Tuning the density of La2ScAlO6 (P4/mmm) by pressure

The task is to find the pressure at which La2ScAlO6 (P4/mmm) has a density of 6.168 g/cm³, to within 0.007 g/cm³. The calculations use MACE-MPA-0 in MACE. The choice of settings is limited to 0, 1.5, 3 and 4.5 GPa.

Starting at 0 GPa gives 6.022 g/cm³.

So far the result is too low. We know that pressure raises the density. This points to 3 GPa as the next setting, which gives 6.122 g/cm³.

The last two runs define a line that meets the target near 4.4 GPa. Running at 4.5 GPa, the nearest setting, gives 6.171 g/cm³.

The deviation from the target of 6.168 g/cm³ is within the tolerance, so no further runs are needed.

The following table summarizes every run in the order in which it was performed.

| pressure (GPa) | density (g/cm³) |
|---|---|
| 0 | 6.022 |
| 3 | 6.122 |
| 4.5 | 6.171 |